Selecting from crystals of space group Cmmm by bulk modulus

The question is which of 8 crystals of space group Cmmm has a bulk modulus of 146 GPa, within 3 GPa. The bulk modulus is calculated for one candidate at a time with r2SCAN in GPAW 26.7.0.

Values of the formation energy from earlier calculations are available for all candidates and are collected below.

| candidate | formation energy (eV/atom) |
|---|---|
| NbAl6Mo | −0.40 |
| NbAl | −0.36 |
| TiSi | −0.53 |
| WMo | 0.00 |
| NbSi | −0.34 |
| TiMo | −0.07 |
| NbAl6W | −0.31 |
| AlW | −0.01 |

The choice of the next candidate is guided by earlier results for crystals of space group Cmmm, in which a higher formation energy is mostly accompanied by a higher bulk modulus. The first candidate is WMo, with a calculated bulk modulus of 291 GPa. The result lies above the target. Moving to a lower formation energy, the next candidate is TiSi (−0.53 eV/atom), which gives 140 GPa. This is below the target, so a crystal with a higher formation energy is taken next. The choice is NbAl6Mo, whose formation energy is −0.40 eV/atom, and it gives 144 GPa. The crystal thus meets the target of 146 GPa, and the search concludes.